The question is which of 13 crystals that contain magnesium reaches a mean nearest-neighbour distance of 2.023 Å, give or take 0.030 Å. Each candidate gets its own r2SCAN calculation in VASP.

Here's the mean atomic mass of each candidate, which we already know:

| candidate | mean atomic mass (u) |
|---|---|
| Mg3Zn2Cd3O8 (Pmm2) | 41.81 |
| MgZnO2 (C2/m) | 30.42 |
| Mg2AsP7 (P1) | 34.04 |
| MgAg2GeSe4 (I-42m) | 78.57 |
| MgZnGe2O4 (Cm) | 37.37 |
| MgHf4ZnO10 (Amm2) | 60.23 |
| Mg4GeSn (P4/mmm) | 48.09 |
| MgHfIn2O6 (P-3m1) | 52.84 |
| Mg4Bi2O (I4/mmm) | 75.88 |
| MgZn2CdSi2O8 (C2/m) | 32.26 |
| Mg2Cd2Te3S (Pmm2) | 86.04 |
| MgCd4S5 (I-4) | 63.42 |
| MgMnO2 (P3m1) | 27.81 |

Earlier results for crystals that contain magnesium show that those with a higher mean atomic mass mostly have a larger mean nearest-neighbour distance. We can use that to guide the choice.

We begin with Mg4Bi2O and get a mean nearest-neighbour distance of 2.415 Å.

Too high. Next is Mg4GeSn, whose mean atomic mass is lower at 48.09 u, and it gives 2.820 Å.

So Mg4GeSn took us further from the target, even though mean atomic mass said otherwise. Mean atomic mass is only a rough guide, and the search continues. Since the result is above the target, we pick MgMnO2 with its lower mean atomic mass of 27.81 u. That gives 1.994 Å.

This crystal fits, and the search ends after three runs.